**Density of AlInAsP (P3m1) and the biaxial strain in the (0001) plane required for a given value**

This entry determines, by calculations with AM05 in VASP, the biaxial strain in the (0001) plane that brings the density of AlInAsP (P3m1) to 4.21 g/cm³ within 0.01 g/cm³. The available runs are limited to the settings -0.75, 0, +0.75 and +1.5 %.

A first run at 0 % gives 4.25 g/cm³. The last value was too high, and stretching a crystal usually lowers its density. Accordingly, +1.5 % is tried next and yields 4.15 g/cm³.

A linear estimate from the last two results places the target near +0.60 %. The closest setting that can be used is +0.75 %, which yields 4.20 g/cm³. The result meets the target within the tolerance, and the search stops here, after three runs.